## Picking one of the crystals with the antifluorite structure by its lattice parameter a

We have 15 crystals with the antifluorite structure. We want one with a lattice parameter a of 4.381 Å, give or take 0.100 Å. Each candidate is calculated in turn with SevenNet-l3i5 in SevenNet. We already know the mean atomic mass of every candidate. It is listed below:

| candidate | mean atomic mass (u) |
|---|---|
| Ni2Si | 48 |
| Cu2Te | 85 |
| Al2Pt | 83 |
| Li2S | 15 |
| Co2Si | 49 |
| Be2C | 10 |
| Rh2P | 79 |
| In2Pt | 142 |
| Li2O | 10 |
| Sr2Si | 68 |
| Na2Te | 58 |
| Ti2Ni | 51 |
| Pt2Si | 139 |
| Cu2Ge | 67 |
| Li2Se | 31 |

Earlier results on crystals with the antifluorite structure help here. Where the mean atomic mass is higher, the lattice parameter a is mostly larger. The next candidate is chosen on this basis.

The search begins with Na2Te, which gives 7.352 Å. The last result is too high. So the next candidate has a lower mean atomic mass: Be2C, at 10 u. It gives 4.328 Å. This is the crystal we wanted. No further candidates are needed.